### Finding a crystal with a given electron affinity among films that contain phosphorus

Which crystal has an electron affinity of 2.7 eV, within 0.1 eV? There are 10 films that contain phosphorus to choose from. We calculate the electron affinity for one at a time, with HSE06@PBE in GPAW. All structures were first relaxed. This was done with PBEsol.

From earlier calculations, each candidate has a known band gap. The table gives them.

| candidate | crystal structure | film | band gap (eV) |
|---|---|---|---|
| Li3AgPCl(11-20) | R3m | 14.2 Å | 2.311 |
| B3AsP2(110) | – | 10 Å, As at the surface | 1.280 |
| In2PN(110) | – | 8 Å, N at the surface | 0.285 |
| BiPO4(001) | Cmcm | 7.2 Å | 5.574 |
| Ga3As2P(100) | Imm2 | 3.9 Å | 2.322 |
| Al2GaSbP2(010) | – | 12 Å, Sb at the surface | 0.672 |
| Al4GaP5(100) | Imm2 | 5.8 Å | 1.045 |
| Al6SbAs3P2(10-10) | P31m | 6.0 Å | 1.516 |
| Al3Ga2As3P2(010) | Cm | 4.0 Å | 2.618 |
| AlGaIn2P4(010) | Cm | 6.0 Å | 1.782 |

What do earlier results tell us? For films that contain phosphorus, the electron affinity is mostly smaller when the band gap is larger. We pick candidates with this in mind.

1. For B3AsP2(110), the first candidate, we get 4.3 eV.
2. We are too high. A crystal with a larger band gap should help. Al3Ga2As3P2(010) has 2.618 eV and gives 3.4 eV.
3. This is too high. So we pick a crystal with a larger band gap: BiPO4(001), with 5.574 eV. It gives 2.7 eV.

So this is the crystal we wanted. The search took three runs.